The aim here is to find the share of O replaced by P that gives BeO (wurtzite) a maximum gap near the Fermi level of 5.308 eV, within 0.100 eV. I ran the calculations with HSE06 in VASP. I took the crystal structures as relaxed with r2SCAN and did not relax them again. Runs can be done at 0, 2.78, 4.17 and 6.25 % and at no other setting.

My first run was at 4.17 %. It gave 4.987 eV. The result lies below the target, but one run says nothing about the direction, so I added a run at 0 %. That gave 9.585 eV. The target is enclosed by the results at 0 % and 4.17 %, so the next run was at 2.78 %. That gave 5.270 eV. Since this lies within the tolerance, no further runs were needed. The search took three runs in total. Interpolating between the runs, I estimate that exactly 5.308 eV would be reached at about 2.76 %.